Tuning the density of Si3Ge3N8 (R3) by changing the strain along [0001] under uniaxial stress

Our goal was a density of 4.75 g/cm³, within 0.01 g/cm³, for Si3Ge3N8 (R3). The question was which strain along [0001] under uniaxial stress gave this, and we found out by calculation with PBEsol in VASP. We could only run calculations at -3.6, -2.4, -1.2 and 0 %, so we limited the search to these settings.

The first run, at 0 %, gave 4.71 g/cm³. At this point the value was too low. We knew that stretching a crystal usually lowers its density, so we chose −2.4 % as the next setting, on the side that this pointed to. It gave 4.78 g/cm³. From the last two points, a straight line gave about −1.4 % for the target. The nearest available setting was −1.2 %. It gave 4.75 g/cm³. This met the target of 4.75 g/cm³ within the tolerance, so we stopped.